We search among 11 crystals that contain zinc for a crystal with a band gap of 2.82 eV, within 0.10 eV. We calculate the band gap for one candidate at a time with PBEsol in FLEUR. The crystal structures come from a prior relaxation with r2SCAN.

The candidates and their known mean atomic mass are as follows.

| candidate | structure | mean atomic mass (u) |
|---|---|---|
| HfZnCu2S4 | I-42m | 62.40 |
| Zn4AlGaO7 | P6_3/mmc | 36.17 |
| ZnS | zinc blende | 48.72 |
| Y3Zn2Cu | P4/mmm | 76.84 |
| Zn2AlGa3O8 | R-3m | 35.35 |
| ZnBeS2 | R3m | 34.63 |
| ZnCdO2 | P4/mmm | 52.45 |
| Zn2Pb2Se3S | Pm | 101.77 |
| Y3Zn2Ag | P4/mmm | 84.22 |
| ZnSn3 | P6_3/mmc | 105.38 |
| ZnPb2O3 | C2/m | 87.96 |

The choice of candidates follows a trend seen in earlier results for crystals that contain zinc. In these, a higher mean atomic mass usually comes with a smaller band gap.

The first candidate is ZnPb2O3, whose band gap comes out at 1.81 eV.

Since the result is too low, the next candidate has a lower mean atomic mass. HfZnCu2S4 (62.40 u) gives 1.20 eV.

The result for HfZnCu2S4 moves away from the target, against the rule of thumb, so the mean atomic mass is not all that counts. We continue the search. Since the result is too low, the next candidate has a lower mean atomic mass. Zn2AlGa3O8 (35.35 u) gives 2.82 eV.

This crystal fulfils the criterion, which concludes the search.